The task is to find, among 12 crystals that contain gallium, one whose band gap is 0.74 eV to within 0.10 eV. Each candidate is calculated in turn with PBEsol in Quantum ESPRESSO. Before the search, we gather the volume per atom of each candidate from earlier calculations into a table.

```
candidate    structure  volume per atom (Å³)
Ga2SnO4           Ama2                14.800
Al2GaP2N          Imm2                16.696
BaGaGeF         P4/nmm                21.577
GaIn3Sb2As2       P3m1                29.913
AlGa3As2P2        Cmm2                21.397
Sc3Al3GaBN8         Pm                11.383
GaO               Immm                13.413
GaInP2            R-3m                18.301
YSc2GaN4          R-3m                11.473
GaInP2           I-42d                22.518
AlGa2Sb3          Imm2                28.739
Ga7AsP6            R3m                20.452
```

We can be guided by a trend seen before in crystals that contain gallium: those with a larger volume per atom mostly have a smaller band gap. We start with GaInP2 (R-3m). The calculation gives 0.00 eV. The value falls short, which points to a crystal with a smaller volume per atom. For GaO (volume per atom 13.413 Å³) the calculation yields 1.81 eV. From a straight line through the last two results we estimate a volume per atom of 16.303 Å³. The nearest candidate left is Al2GaP2N, with 16.696 Å³, giving 0.77 eV. Since this crystal meets the target, the search is finished after three runs.